### Density of crystals that contain gold: locating a target value

Task: find, among 14 crystals that contain gold, a crystal whose density is 6.92 g/cm³ (tolerance 0.20 g/cm³). Method: r2SCAN, program: VASP 6.6.1, one candidate per run. Known in advance for every candidate: the mean atomic mass.

| candidate | structure | mean atomic mass (u) |
|---|---|---|
| K3AuSi3Ge | Pmn2_1 | 58.89 |
| InAuBi | P4/nmm | 173.59 |
| In2AgAu | P3m1 | 133.62 |
| Au2SnBi2Sb | Pmm2 | 175.39 |
| Au5Cl4F | I4/mmm | 114.56 |
| ZnAu2GeTe4 | I-4 | 130.29 |
| NaAu4Sb2 | R-3m | 150.63 |
| InAuSn | P4/nmm | 143.50 |
| Zr2Au | I4/mmm | 126.47 |
| AgAuSn8 | P2/c | 125.45 |
| Al6AuSn | P4/nmm | 59.70 |
| Cs4Au4I3Br9 | Amm2 | 120.97 |
| ScInAu2S4 | P222_1 | 85.24 |
| In4AgAu3O8 | Imm2 | 80.38 |

In earlier results for crystals that contain gold, the mean atomic mass and the density mostly rise together: a higher mean atomic mass, a higher density. This trend guides the search among the candidates.

We start with InAuBi. The result is 10.89 g/cm³. Too high. Next is a crystal with a lower mean atomic mass, namely Au5Cl4F (114.56 u), which gives 6.88 g/cm³. This crystal meets the target 6.92 g/cm³ within the tolerance, so it is the one sought. The search ends after two runs.